Which of 14 crystals that contain cadmium comes to a formation energy of -1.476 eV/atom, within 0.080 eV/atom? Calculations with LDA in VASP 6.6.1, made one candidate at a time, answer this.

Earlier calculations give the volume per atom for every candidate, as shown below.

<table>
<tr><th>candidate</th><th>volume per atom (Å³)</th></tr>
<tr><td>Zn5CdTe3Se3 (Cm)</td><td>25.266</td></tr>
<tr><td>LiCdAu2Pd4 (Pmmm)</td><td>15.005</td></tr>
<tr><td>Sc2CdS4 (Ama2)</td><td>21.206</td></tr>
<tr><td>ZnCdF4 (Cmmm)</td><td>12.837</td></tr>
<tr><td>MgZn2CdO4 (P3m1)</td><td>12.435</td></tr>
<tr><td>CaCdNi4O8 (F-43m)</td><td>10.562</td></tr>
<tr><td>CdSiAs2 (P3m1)</td><td>23.753</td></tr>
<tr><td>Zn5CdO6 (P3m1)</td><td>12.060</td></tr>
<tr><td>MnCd2NiO4 (P3m1)</td><td>13.283</td></tr>
<tr><td>ZnCdSe2 (P3m1)</td><td>24.422</td></tr>
<tr><td>NaCd4P3 (R-3m)</td><td>21.359</td></tr>
<tr><td>CdS (wurtzite)</td><td>24.062</td></tr>
<tr><td>CdHgS2 (P-4m2)</td><td>24.436</td></tr>
<tr><td>CdSb (Pbca)</td><td>27.582</td></tr>
</table>

Earlier results show a tendency among crystals that contain cadmium: a larger volume per atom mostly goes with a higher formation energy. This served as a guide for the choice.

A first calculation for NaCd4P3 gave -0.137 eV/atom.

With the result too high, a smaller volume per atom was called for, and CaCdNi4O8 (10.562 Å³) came next, giving -1.409 eV/atom.

That places the crystal within the tolerance, and the search among the candidates ended there.